### Number of layers required for a given band gap in SnS2 (CdI2 type)

The search determines the number of layers at which the band gap of SnS2 (CdI2 type) reaches 1.38 eV to within 0.01 eV, using LDA calculations in Quantum ESPRESSO 7.5. Structures had previously been relaxed with PBE+D3(BJ). The computed data cover only the settings 1, 2, 3 and 4 layers.

A first calculation at 2 layers yields 1.32 eV.

To learn which way raises the value, which is too low, a second run at 1 layer follows, with 1.38 eV. With 1.38 eV at 1 layer, the target of 1.38 eV is met in two runs.